A target work function among films with (110) faces that contain ruthenium

The question is which of 12 films with (110) faces that contain ruthenium has a work function of 4.86 eV, within 0.05 eV. I calculated the work function with r2SCAN in the unnamed plane-wave code, one candidate at a time.

The table below lists the mean nearest-neighbour distance of each candidate, as known from earlier calculations.

| candidate | crystal structure | film | mean nearest-neighbour distance (Å) |
|---|---|---|---|
| TaNbRu2(110) | P4/mmm | 4.3 Å | 2.6113 |
| Al3CuRu2(110) | P4/mmm | 8.6 Å | 2.5211 |
| RuOsB4(110) | Pmm2 | 4.9 Å | 1.8649 |
| TiNbIrRu(110) | – | 9 Å, Ir at the surface | 2.6254 |
| Ru2Mo(110) | C2/m | 7.8 Å | 2.5080 |
| Ru(110) | fcc | 12.0 Å | 2.5896 |
| Al2CuRu(110) | P4/mmm | 4.3 Å | 2.5384 |
| Ni2Ir7Ru5Si14(110) | – | 15 Å, Ni at the surface | 2.4432 |
| ZrRu(110) | CsCl type | 13.7 Å | 2.7563 |
| Al2RhRu(110) | P4/mmm | 8.4 Å | 2.5482 |
| Al2CoRu(110) | Heusler | 6.2 Å | 2.4927 |
| RuO2(110) | Pa-3 | 3.4 Å | 1.8712 |

Looking at earlier results for films with (110) faces that contain ruthenium, those with a larger mean nearest-neighbour distance tend to have a smaller work function. I used that to pick candidates. Al2CuRu(110) comes first, at 4.74 eV. Since the result is below the target, I picked a crystal with a smaller mean nearest-neighbour distance, Ni2Ir7Ru5Si14(110) with 2.4432 Å, and got 4.92 eV. Drawing a straight line through the previous two points, the target should be near a mean nearest-neighbour distance of 2.4749 Å. The nearest remaining candidate is Al2CoRu(110), at 2.4927 Å, which gives 4.79 eV. After three runs, I have to report that the search came up empty. The results and the search rule both point to a mean nearest-neighbour distance somewhere between 2.4432 Å and 2.4927 Å, and there's no untried candidate in that interval. Ni2Ir7Ru5Si14(110)'s value of 4.92 eV was the nearest we got.